## Determination of the pressure at which AlGa3B2N6 (Cm) attains a specified mean nearest-neighbour distance

At which pressure does the mean nearest-neighbour distance of AlGa3B2N6 (Cm) come to 1.6956 Å, to within 0.0010 Å? This is answered here by PBEsol calculations using VASP. Calculations are available only at the settings 0, 4, 8 and 12 GPa.

The search is begun at 0 GPa, where 1.7028 Å is found.

So far the value is too high. It is known that pressure usually brings the atoms closer together, and the search is therefore moved to 8 GPa, where 1.6878 Å results.

From a straight line through the two latest points, the target is expected at about 3.8 GPa. A run at 4 GPa, the nearest possible setting, gives 1.6951 Å.

Agreement with the target within the tolerance is reached, and the search is closed, three runs having been made.

The calculations referred to above are collected in the table that follows, listed in sequence.

| pressure (GPa) | mean nearest-neighbour distance (Å) |
|---|---|
| 0 | 1.7028 |
| 8 | 1.6878 |
| 4 | 1.6951 |